The aim is to find the biaxial strain in the (10-10) plane at which the band gap of Al2GaN3 (P-3m1) reaches 3.5 eV, within 0.1 eV. Calculations with HSE06@PBE in GPAW are used to answer this. All crystals were first relaxed with PBEsol, and the calculations were then performed on the relaxed structures. Runs can be performed at 0, +1.2, +2.4 and +3.6 %, and at no settings in between.

Starting from 0 %, the first result is 4.2 eV. The opening run sat at one end of the available settings, and the value it produced was too high. The remaining candidates all lie on one side, so +1.2 % comes next. Its result is 3.9 eV.

From the last two runs, a linear estimate puts the target at about +2.8 %. The closest setting available is +2.4 %, and there the result is 3.5 eV. The result lies within the tolerance, and the search is complete after three runs.

All runs are collected in the following table in the order in which they were carried out.

```
strain (%)	band gap (eV)
0	4.2
1.2	3.9
2.4	3.5
```